## How a crystal with a target ionisation energy is picked out from films with (11-20) faces

Here it is shown how one of 9 films with (11-20) faces can be found with an ionisation energy within 0.100 eV of 6.225 eV. Each calculation is made with r2SCAN+D4 in the unnamed plane-wave code and covers a single candidate. For the relaxation of the crystal structures, which was done before these calculations, PBEsol had been used.

The band gap of each candidate is known from earlier calculations and is listed in the following table.

| candidate | crystal structure | film | band gap (eV) |
|---|---|---|---|
| Zn2Hg3Te4Se(11-20) | R3m | 8.8 Å | 1.3 |
| In2AsP(11-20) | R3m | 10.6 Å | 1.2 |
| GaInSb2(11-20) | R3m | 4.5 Å | 1.3 |
| GaIn3N4(11-20) | R3m | 8.6 Å | 0.7 |
| Na3I2Br(11-20) | P-6m2 | 6.5 Å | 4.2 |
| ZnHgSeS(11-20) | P3m1 | 4.0 Å | 2.3 |
| Al2GaAs3(11-20) | P3m1 | 8.0 Å | 1.4 |
| Al2O3(11-20) | R-3 | 9.6 Å | 4.4 |
| InF3(11-20) | R-3c | 8.1 Å | 3.9 |

The choice of candidates can be guided by earlier results for films with (11-20) faces. In those, the ionisation energy was mostly higher when the band gap was larger.

A value of 6.053 eV is obtained for ZnHgSeS(11-20), the first candidate. The value is too low. The next candidate is therefore Na3I2Br(11-20), whose band gap of 4.2 eV is larger, and 6.163 eV is found for it. This result lies within the tolerance, and the search among the crystals is stopped here after two runs.